Target: a band gap of 5.550 eV (tolerance 0.200 eV) among 10 films with (001) faces. I run r2SCAN in VASP on one candidate after another. The mean nearest-neighbour distance of every candidate is known from earlier calculations. I list them here.

```
candidate     crystal structure    film  mean nearest-neighbour distance (Å)
YS(001)               rock salt  10.9 Å                                2.741
Ni2SiGe(001)             P2_1/m  17.0 Å                                2.289
AlN(001)              rock salt  18.2 Å                                2.011
TiO2(001)                  Pbcn   9.8 Å                                1.837
InAs(001)                  Pa-3  11.1 Å                                2.600
RhAsTe(001)               P2_13   6.2 Å                                2.465
SiO2(001)                  C2/c   3.4 Å                                1.665
MgTe(001)             rock salt   9.0 Å                                2.899
BiVO4(001)               I4_1/a   8.7 Å                                1.830
MgHf2O5(001)               Cmcm   5.2 Å                                1.923
```

In earlier results for films with (001) faces, mean nearest-neighbour distances and band gaps mostly move in opposite directions, a larger mean nearest-neighbour distance with a smaller band gap. That guides which candidate I try. Run 1 is MgTe(001), giving 1.029 eV. That is below the target. I move to a smaller mean nearest-neighbour distance and take MgHf2O5(001) (1.923 Å), which gives 3.835 eV. Too low, so next a crystal with a smaller mean nearest-neighbour distance: SiO2(001), at 1.665 Å. It gives 5.639 eV. It matches 5.550 eV within the tolerance, so this is the crystal I wanted.